A crystal with a chosen maximum zone-centre phonon frequency without LO shift among crystals that contain lead

This search covers 11 crystals that contain lead. The target maximum zone-centre phonon frequency without LO shift is 359.10 cm⁻¹, within 30.00 cm⁻¹. Candidates are calculated one after the other with SevenNet-0 in SevenNet.

Known values of volume per atom from earlier calculations are given in the table for each candidate.

| candidate | volume per atom (Å³) |
|---|---|
| Zn2PbO4 (Cmmm) | 13.17 |
| HgPb3Te4 (R3m) | 44.36 |
| SrHf2PbO6 (I-42m) | 14.04 |
| ScTaPb2O6 (P4/mmm) | 13.81 |
| TiRuPb2O6 (Pmm2) | 12.82 |
| LaNbPb2O6 (P4/mmm) | 16.53 |
| LaCeCd3Pb3 (P-4m2) | 28.12 |
| NdAuPb (P-3m1) | 28.39 |
| Cd2PbTe2Se (Imm2) | 37.54 |
| MgPbSeS (P-6m2) | 23.92 |
| NbAlPb2O6 (P4/mmm) | 12.68 |

Earlier results for crystals that contain lead show a trend. Those with a larger volume per atom mostly have a lower maximum zone-centre phonon frequency without LO shift. This guides the choice of candidates.

The search starts with NdAuPb. Result: 122.25 cm⁻¹.

Too low. So the next candidate has a smaller volume per atom. This is LaNbPb2O6, at 16.53 Å³. Result: 764.98 cm⁻¹.

A linear estimate places the target near a volume per atom of 24.02 Å³. The next candidate is MgPbSeS (23.92 Å³), the closest of those remaining, with a result of 308.14 cm⁻¹.

Result: no match found. The target was 359.10 cm⁻¹. The search rule and the completed runs place the expected volume per atom between 16.53 Å³ and 23.92 Å³. None of the remaining candidates falls in that interval. Closest value: 308.14 cm⁻¹, for MgPbSeS.